This section looks for the pressure at which the c-axis product of resistivity and mean free path of TiAl (P4/mmm) is 9.726 ×10⁻¹⁶ Ω m², within 0.020 ×10⁻¹⁶ Ω m². All runs use PBEsol in GPAW 26.7.0. The accessible settings are limited to 0, 2, 4, 6 and 8 GPa, and no intermediate values can be run.

The search starts at 0 GPa, which gives 10.101 ×10⁻¹⁶ Ω m². With the first run at the end of the available range and its result too high, all remaining candidates lie on one side. 2 GPa is tried next and gives 10.017 ×10⁻¹⁶ Ω m². From a linear estimate through the last two runs, the target lies near 8.9 GPa. The run at 8 GPa, the closest available, gives 9.733 ×10⁻¹⁶ Ω m². That result lies within the tolerance, so the search stops here after three runs.